We want the mean nearest-neighbour distance of SrSiO3 (cubic perovskite) to be 1.938 Å, within 0.002 Å. The question is which pressure gives this. Calculations with PBEsol in Quantum ESPRESSO answer it. A calculation is possible at 0, 5, 10 and 15 GPa, but at no other setting.

We start at 5 GPa. The result is 1.964 Å.

The value so far is too high. We know that pressure usually brings the atoms closer together. So the next setting is 15 GPa, on the side this points to. It gives 1.939 Å.

The result lies within the tolerance. We are done after two runs.